# BaZr2PbO6 (Amm2): band gap against pressure

Goal: the pressure where BaZr2PbO6 (Amm2)'s band gap comes to 4.06 eV, within 0.01 eV. Calculations are done with r2SCAN in VASP 6.6.1. The choice of setting is limited to 0, 3, 6, 9 and 12 GPa.

The first run is at 0 GPa. It gives 3.96 eV.

The first value was too low, and it came from an end setting. Only one direction is open. The next run uses 6 GPa and gives 4.06 eV.

That is close enough. The search took two runs.